At which biaxial strain in the (010) plane does the volume per atom of Pt3IrSi4 (Pm) come to 14.775 Å³, within 0.030 Å³? Calculations with PBE, run in CP2K, are used to answer this. Runs can be performed at the following settings only: -2.4, -1.2, 0, +1.2 and +2.4 %.

The first run is made at 0 %. Result: 15.082 Å³.

So far the result is too high. It is known that stretching a crystal usually gives it more volume. The next setting was therefore −2.4 %, which gave 14.763 Å³. This result lies within the tolerance, so no further runs are needed. Total: two runs.